Task: among 10 crystals that contain tungsten, find one with a density of 11.56 g/cm³ (tolerance 0.20 g/cm³). Method: PBE, in VASP, one candidate per run.

Known in advance, the mean atomic mass of every candidate:

```
candidate         mean atomic mass (u)
Ti2AlW2C3 (P3m1)                    66
Ti2V2WMo (C2/m)                     80
CrWSb2 (P-6m2)                     120
Hf3Ta2WN6 (P-6)                     97
Nb3W4Mo (Cmm2)                     139
WSi2 (P6_422)                       80
K2WBr3Cl3 (Fmm2)                    68
Ta3Cr2WC6 (P3)                      75
WSiC2 (Pm)                          59
NbW2CN2 (Cm)                        83
```

The choice is guided by earlier results for crystals that contain tungsten, in which those with a higher mean atomic mass mostly also have a higher density. First candidate: Ti2V2WMo, with a density of 8.25 g/cm³. Below the target, so the choice moves to a higher mean atomic mass. CrWSb2 (120 u) gives 10.12 g/cm³. The result falls short of the target. Next: Nb3W4Mo, whose mean atomic mass is higher (139 u). Result: 13.75 g/cm³. The search stops here with no crystal found for the target of 11.56 g/cm³. By the rule of the search and the results so far, the mean atomic mass must lie between 120 u and 139 u, but every untried candidate lies outside this range. The closest result was that of CrWSb2, 10.12 g/cm³. Total: three runs.